At which biaxial strain in the plane normal to [001] does Na2S (antifluorite) reach a volume per atom of 24.65 Å³, within 0.07 Å³? We settle this with PBE calculations done in the unnamed code. The available settings are -1.5, -0.5, 0, +0.5, +1, +1.5, +2, +2.5 and +3 %, and any answer must come from this list.

At -0.5 %, the starting point, the result is 23.44 Å³. Our current value was too low. Physics helps here: stretching a crystal usually gives it more volume. That fixes the side of the next setting, 0 %, and the run there gave 23.61 Å³.

A linear estimate from the two most recent runs gives about +3.06 %. The nearest available setting is +3 %, which yields 24.65 Å³. The value is within the tolerance, and we stopped the search at this point, after three runs in total.